Problem: which of 9 crystals of space group R3m has a maximum zone-centre phonon frequency without LO shift of 553 cm⁻¹, within 10 cm⁻¹? The maximum zone-centre phonon frequency without LO shift is calculated with MACE-MPA-0 in MACE 0.3.16, one candidate at a time.

Known bulk moduli of the candidates, from earlier calculations, are listed below.

```json
[
  {"candidate": "HfWSiC", "bulk modulus (GPa)": 139.2},
  {"candidate": "CuGeAsSe", "bulk modulus (GPa)": 55.6},
  {"candidate": "HfAlWC", "bulk modulus (GPa)": 184.2},
  {"candidate": "TaNbSiC", "bulk modulus (GPa)": 176.5},
  {"candidate": "Li4InAu2Sn", "bulk modulus (GPa)": 55.4},
  {"candidate": "Al4Ga3As3P4", "bulk modulus (GPa)": 84.9},
  {"candidate": "NbSiC2", "bulk modulus (GPa)": 157.5},
  {"candidate": "In5SbAs4", "bulk modulus (GPa)": 48.2},
  {"candidate": "BeHgS2", "bulk modulus (GPa)": 61.8}
]
```

Guide for the choice: in earlier results for crystals of space group R3m, the maximum zone-centre phonon frequency without LO shift is mostly higher where the bulk modulus is higher.

1. First comes Al4Ga3As3P4. Its maximum zone-centre phonon frequency without LO shift is 413 cm⁻¹.
2. Too low. Next is HfWSiC, chosen for its higher bulk modulus of 139.2 GPa, and it gives 486 cm⁻¹.
3. Below the target: a higher bulk modulus is needed, and TaNbSiC, at 176.5 GPa, gives 553 cm⁻¹.

That matches the target of 553 cm⁻¹, and the search stops after three runs.